Searching over the biaxial strain in the (11-20) plane for a wanted density of InN (wurtzite)

The task is to find the biaxial strain in the (11-20) plane at which InN (wurtzite) has a density of 6.77 g/cm³. A deviation of 0.01 g/cm³ is allowed. Each run uses PW91 in Quantum ESPRESSO 7.5. The runs are limited to -2.25, -1.5, -0.75 and 0 %.

We start at -2.25 %. The result is 6.82 g/cm³. So far the result is too high. Since stretching a crystal usually lowers its density, we move to -0.75 %. The result is 6.71 g/cm³. The last two runs give a linear estimate of about -1.57 %. The nearest available setting is -1.5 %. There we get 6.77 g/cm³. The result agrees with 6.77 g/cm³ within the tolerance. The search ends after three runs.